Among 12 crystals of space group Imm2, a crystal with a shear modulus of 42.32 GPa, within 1.00 GPa, is sought. Candidates are calculated one after the other with PET-OMAD-S+D3(BJ) in UPET.

For each candidate, the volume per atom has been determined in earlier calculations. These values are collected in the table below.

```
candidate    volume per atom (Å³)
ZnCd2Te3                    30.83
ZnCd2Se3                    25.24
Al3In2As5                   24.11
ZnCd2S3                     22.09
Al4GaP5                     19.88
Al2In5As6N                  23.79
Al2In5SbAs6                 26.56
Zn5Te2Se2S                  23.06
Al4B4SbAsP6                 16.29
AlGaInP3                    21.30
Al5As2P3                    20.83
Al6GaAs6P                   21.87
```

Earlier results for crystals of space group Imm2 show that those with a larger volume per atom mostly have a lower shear modulus. This trend is used to guide the choice of candidates. A first calculation was made for Al3In2As5, giving 29.99 GPa. Since the result was too low, Al4GaP5 was chosen next for its smaller volume per atom of 19.88 Å³. A value of 42.89 GPa was obtained. The target of 42.32 GPa is met by this crystal, so the search is ended here.